We now seek, among 11 point defects in crystals that contain arsenic, a crystal with a change in volume per atom of 2.231 %, allowing 0.300 %. The change in volume per atom is obtained with SevenNet-l3i5 in SevenNet for one candidate after another.

For each candidate, the distance to the site's neighbours is already known from previous calculations, and the table below gathers them.

\begin{tabular}{lrrr}
\hline
candidate & crystal structure & defect & mean distance to neighbours (Å) \\
\hline
Al2GaInSbAs3 & P1 & 16.7\% Ge & 2.5016 \\
GaIn2As3 & P3m1 & 16.7\% Te & 2.9619 \\
ZnGeAs2 & I-42d & Cd-doped, cell of 32 atoms & 2.6318 \\
Li3AsO4 & Pmn2\_1 & N-doped, cell of 32 atoms & 1.8032 \\
GaIn3AsN3 & Cm & C-doped, +1\% biaxial strain in the (11-20) plane, cell of 32 atoms & 2.1377 \\
Cu2As & P4/nmm & 25\% P & 2.5609 \\
InAs & zinc blende & 25\% Mn & 2.4759 \\
In2AsP & R3m & 25\% Si & 2.5067 \\
Ga4SbAsP2 & Amm2 & Si-doped, cell of 32 atoms & 2.4371 \\
NaFeAs & P4/nmm & 12.5\% Cu & 2.4522 \\
Al3Ga2SbAs4 & R3m & Sn-doped, cell of 30 atoms & 2.7487 \\
\hline
\end{tabular}

For point defects in crystals that contain arsenic, previous results indicate that the distance to the site's neighbours and the change in volume per atom tend to rise together, those with a larger distance to the site's neighbours mostly having a larger change in volume per atom. We use this to pick candidates.

Starting with Si-doped Ga4SbAsP2, we find a change in volume per atom of −0.134 %. The result lies below the target. We therefore turn to a crystal with a larger distance to the site's neighbours, namely Cd-doped ZnGeAs2 (2.6318 Å), and obtain 1.438 %. A linear estimate from the last two results places the target near a distance to the site's neighbours of 2.7300 Å. The closest candidate left is Sn-doped Al3Ga2SbAs4, with 2.7487 Å. It yields 1.903 %. Joining the last two results by a straight line, we expect the target at a distance to the site's neighbours of about 2.8312 Å. Among those left, GaIn2As3 with 16.7% Te (2.9619 Å) is nearest and gives 5.572 %. After four runs, the search stops here with nothing found. Read together with the rule that guided the choice of candidates, the results place the distance to the site's neighbours of the wanted crystal between 2.7487 Å and 2.9619 Å. No candidate that remains untried has a distance to the site's neighbours in that interval, and the nearest value obtained was 1.903 %, for Sn-doped Al3Ga2SbAs4.